## Identifying a crystal of specified elastic constant C11 among crystals that contain vanadium

Among 11 crystals that contain vanadium, one with an elastic constant C11 within 10.0 GPa of 548.3 GPa is sought. Calculations are performed with PET-MAD-S 1.6 in UPET for a single candidate at a time.

Earlier calculations provide the formation energy for every candidate, as given in the following table.

```
candidate           formation energy (eV/atom)
TaNb2VN4 (P3m1)                        -1.3371
VAlN (P4/nmm)                          -0.7003
TaV2 (cubic Laves)                     -0.1210
TaV2N3 (R32)                           -1.3817
HfNb2V2N5 (R3m)                        -1.3123
Ti3V3Al2C4 (P-3m1)                     -0.7782
Na2V3TeS6 (P-62m)                      -1.1315
V4P (Pm-3m)                             0.3091
VGe2B (R3m)                             0.3251
ZrV5CN5 (P3m1)                         -1.1292
Nb2VCN2 (I4/mmm)                       -1.0105
```

Earlier results for crystals that contain vanadium show that those with a higher formation energy mostly have a lower elastic constant C11. This guides the choice of candidates.

The first candidate is HfNb2V2N5, with a calculated elastic constant C11 of 356.7 GPa. As the result falls short of the target, the next candidate should have a lower formation energy. TaV2N3, at -1.3817 eV/atom, is chosen and yields 609.9 GPa. This is too high, so a crystal with a higher formation energy is taken next. The choice is TaNb2VN4, with a formation energy of -1.3371 eV/atom, and it gives 545.7 GPa. Accordingly, this is the crystal sought, and the search is concluded.